For In4Cu4Se7S (Imm2), the strain along [010] under uniaxial stress is sought at which the volume per atom equals 24.03 Å³ to within 0.02 Å³. The volume per atom is calculated with r2SCAN using VASP 6.6.1. No settings other than -3.6, -2.4, -1.2 and 0 % could be computed in this series.

At 0 %, the result was 24.14 Å³. It is known that stretching a crystal usually gives it more volume. As the present value is too high, the search moved to -1.2 %, which gave 24.03 Å³. This result falls within the accepted tolerance around the target of 24.03 Å³. No further setting was tested.